Using CP2K and PBE, we sought the biaxial strain in the (0001) plane at which the minimum direct gap of AlGa2N3 (P3m1) comes to 2.009 eV, with a tolerance of 0.020 eV. No setting other than 0, +1, +2 and +3 % can be run.

The first run, at 0 %, gives 2.093 eV.

With the first run at an extreme setting and its value too high, the search can only continue to one side. +1 % gives 2.010 eV. That is within tolerance, so no further run is needed. The search took two runs.